### Search over pressure for a target volume per atom in ZrWO5 (I4mm)

Using VASP with LDA, we locate the pressure at which ZrWO5 (I4mm) reaches a volume per atom of 19.2 Å³ to within 0.1 Å³. The available settings are limited to 0, 2.5, 5, 7.5 and 10 GPa.

At 7.5 GPa, the first calculation yields 18.2 Å³. The current value is too low. Since pressure lowers the volume per atom, the next run uses 5 GPa and gives 18.5 Å³. The last two runs define a straight line that meets the target at about −0.8 GPa. We therefore calculate at 0 GPa, the nearest option, which gives 19.2 Å³. The search therefore ends after three runs, since the result falls within the tolerance.